The question was which of 8 crystals that contain zirconium had a mean nearest-neighbour distance of 2.1766 Å, within 0.0200 Å. We calculated the mean nearest-neighbour distance one candidate at a time, with SevenNet-l3i5 in SevenNet.

This was the mean atomic mass we already knew for each candidate:

```
candidate   structure  mean atomic mass (u)
ZrHfGe2O6      P4/mmm                 51.10
Zr2Nb2ReW        C2/m                123.05
ZrHf3N2          Immm                109.12
Zr3Hf3AlGe        R-3                113.59
Zr2S3O         Pmc2_1                 49.10
Zr10Al3Sb3      P-62m                 84.90
ZrMnIrGe        F-43m                102.75
ZrHfCN            R3m                 73.93
```

For crystals that contain zirconium, earlier results suggested that when the mean atomic mass was higher, the mean nearest-neighbour distance was mostly larger too. That steered the choice.

Our first calculation was for ZrHfCN and gave a mean nearest-neighbour distance of 2.3011 Å. The value was too high. Next came ZrHfGe2O6, a crystal with a lower mean atomic mass (51.10 u), and it gave 2.1855 Å. This was the crystal we wanted, so we stopped there.